# Searching among films with (100) faces for a target work function

We want a crystal with a work function of 4.64 eV, within 0.07 eV, from a list of 15 films with (100) faces. Method: PBEsol, program: VASP, one candidate per run. The table below gives the mean nearest-neighbour distance of each candidate, taken from earlier calculations.

```json
[
  {"candidate": "Ni2CuPd(100)", "crystal structure": "–", "film": "8 Å, Pd at the surface", "mean nearest-neighbour distance (Å)": 2.44},
  {"candidate": "HfSi(100)", "crystal structure": "–", "film": "14 Å, Hf at the surface", "mean nearest-neighbour distance (Å)": 2.55},
  {"candidate": "CrO2(100)", "crystal structure": "P4_2/mnm", "film": "11.0 Å", "mean nearest-neighbour distance (Å)": 1.84},
  {"candidate": "Pt2SiSn(100)", "crystal structure": "Pmn2_1", "film": "5.4 Å", "mean nearest-neighbour distance (Å)": 2.45},
  {"candidate": "Na2LiTe3(100)", "crystal structure": "Cmcm", "film": "14.1 Å", "mean nearest-neighbour distance (Å)": 3.02},
  {"candidate": "GaPd2Sb(100)", "crystal structure": "Pmn2_1", "film": "3.7 Å", "mean nearest-neighbour distance (Å)": 2.45},
  {"candidate": "Ta2FeO6(100)", "crystal structure": "P4_2/mnm", "film": "4.8 Å", "mean nearest-neighbour distance (Å)": 1.88},
  {"candidate": "HgTe(100)", "crystal structure": "I-4m2", "film": "5.9 Å", "mean nearest-neighbour distance (Å)": 2.98},
  {"candidate": "Pt2Si(100)", "crystal structure": "I4/mmm", "film": "11.8 Å", "mean nearest-neighbour distance (Å)": 2.44},
  {"candidate": "Ni3Ru(100)", "crystal structure": "Pmmn", "film": "4.1 Å", "mean nearest-neighbour distance (Å)": 2.41},
  {"candidate": "InAgBi(100)", "crystal structure": "Imm2", "film": "8.0 Å", "mean nearest-neighbour distance (Å)": 2.87},
  {"candidate": "Mg2Hg(100)", "crystal structure": "Pnma", "film": "12.2 Å", "mean nearest-neighbour distance (Å)": 2.88},
  {"candidate": "NiCu2Ag(100)", "crystal structure": "I-4m2", "film": "3.7 Å", "mean nearest-neighbour distance (Å)": 2.46},
  {"candidate": "Ta2W5Si5Ge3(100)", "crystal structure": "–", "film": "8 Å, Ta at the surface", "mean nearest-neighbour distance (Å)": 2.59},
  {"candidate": "Al2NiPt(100)", "crystal structure": "Pmn2_1", "film": "8.2 Å", "mean nearest-neighbour distance (Å)": 2.46}
]
```

For films with (100) faces, past results show mean nearest-neighbour distance and work function mostly moving in opposite directions: a larger mean nearest-neighbour distance, a smaller work function. That steers the search. Pt2Si(100) goes first and gives 5.31 eV. Too high, so we chose Ta2W5Si5Ge3(100), with a larger mean nearest-neighbour distance of 2.59 Å. It gives 4.44 eV. From a straight line through the last two results, we'd want a mean nearest-neighbour distance near 2.56 Å. HfSi(100) comes nearest (2.55 Å) and gives 2.83 eV. The result for HfSi(100) goes against the guide, so there is more at play than mean nearest-neighbour distance. We keep going. With the value below the target, Pt2SiSn(100) is chosen for its smaller mean nearest-neighbour distance of 2.45 Å. Its result is 4.62 eV. That matches 4.64 eV within the tolerance, so this is our crystal.